The workflow varies the thickness of a film with (11-20) faces for Al3Ir (R-3m). It stops when the calculated work function is within 0.008 eV of 4.337 eV. All runs use r2SCAN in VASP. Runs are possible only at the following settings: 4.3, 5.8, 7.2 and 8.6 Å.

At 8.6 Å, the first run gives 4.317 eV. The first run used the setting at one end of the range, and its value is too low. Only settings on one side of it remain. The next run uses 5.8 Å. It gives 4.453 eV. The target lies between the results at 5.8 Å and 8.6 Å. The next run is at 7.2 Å, between these two settings. It gives 4.337 eV. This value lies within the tolerance. The search is complete after three runs.